Selection among crystals that contain potassium by refractive index

Among 11 crystals that contain potassium, which one has a refractive index of 1.651, to within 0.010? Candidates are calculated one after the other with PBE in Quantum ESPRESSO. The following table gives the minimum direct gap of each candidate, taken from previous calculations.

```
candidate         structure  minimum direct gap (eV)
KCdF3      cubic perovskite                     4.52
KH                rock salt                     3.44
KTaO3                  Cmcm                     4.18
KSrCO3F               P-6m2                     4.13
KMgF3      cubic perovskite                     7.28
K2NaAlF6              Fm-3m                     6.83
KHF2                 I4/mcm                     6.98
K2SiF6                Fm-3m                     7.21
K2NaCl3               P-3m1                     4.97
KAsF6                   R-3                     5.09
KNbO3                   R3m                     3.36
```

Previous calculations on crystals that contain potassium show a tendency for the refractive index to be lower when the minimum direct gap is larger. This tendency informs the choice of the next candidate.

1. The first candidate is K2SiF6, whose refractive index comes out as 1.361.
2. Being below the target, this result points to a crystal with a smaller minimum direct gap. KAsF6, whose minimum direct gap is 5.09 eV, gives 1.338.
3. The result for KAsF6 moved away from the target, contrary to the rule of thumb, which shows that the minimum direct gap is not the only factor. The search continues. Being below the target, this result points to a crystal with a smaller minimum direct gap. KNbO3, whose minimum direct gap is 3.36 eV, gives 2.262.
4. Fitting a straight line to the last two points gives a minimum direct gap of roughly 4.50 eV for the target. Among the candidates left, KCdF3, with 4.52 eV, is closest. Its result is 1.518.
5. From the last two results, a linear estimate indicates a minimum direct gap of approximately 4.31 eV. The next candidate is therefore KTaO3 (4.18 eV), with the result 1.647.

With this result the search is complete after five runs. The crystal matches 1.651 within the tolerance.